Target minimum direct gap of Ge2TeS (Cm): determination of the required thickness of a film with (010) faces

The thickness of a film with (010) faces at which the minimum direct gap of Ge2TeS (Cm) reaches 1.076 eV within 0.020 eV is sought. It is determined by PBE calculations with CP2K. Runs are restricted to 4, 8.1, 12.1 and 16.1 Å, and no other settings can be used.

A first run is made at 8.1 Å, giving 1.212 eV. The value is too high. To find which way to go, a run at 4 Å is made, giving 1.304 eV.

The last step went the wrong way, so 16.1 Å, on the other side, is tried next. It gives 0.991 eV. Between 8.1 Å and 16.1 Å the target is crossed. At 12.1 Å, which lies in between, 1.069 eV is obtained. The target of 1.076 eV is thus met within the tolerance, and the search is concluded after four runs.